Calculations with PET-OMat-S+D3(BJ) in UPET, performed for one candidate at a time, were used to find which of 11 crystals that contain hafnium has an elastic constant C13 of 98.12 GPa, within 3.00 GPa.

The formation energy of each candidate, known from earlier calculations, is listed in the following table.

\begin{tabular}{lrr}
\hline
candidate & structure & formation energy (eV/atom) \\
\hline
HfTiS4 & P3m1 & -1.5279 \\
ZrHfSnSe6 & P312 & -0.9630 \\
Hf2AgIrSn2 & R3m & -0.4645 \\
ZrHf2Se2S4 & P3m1 & -1.5777 \\
ZrHf3Se8 & P-3m1 & -1.3421 \\
HfSiC2 & R3m & -0.0286 \\
HfSn2S6 & R-3 & -0.8724 \\
Hf3Si3N8 & R3 & -1.3191 \\
HfSi5N8 & I-4 & -1.1719 \\
HfSnSe3S & P3m1 & -0.8944 \\
Zr3HfSe8 & P-3m1 & -1.3453 \\
\hline
\end{tabular}

For crystals that contain hafnium, earlier results indicate that the elastic constant C13 is mostly higher where the formation energy is higher. This served as a guide in the search.

We began with HfSn2S6, whose elastic constant C13 comes out as 15.55 GPa.

Next, HfSiC2 was chosen for its higher formation energy of -0.0286 eV/atom, since the previous value was too low. It yields 99.81 GPa.

Accordingly, this is the crystal being sought, found after two runs.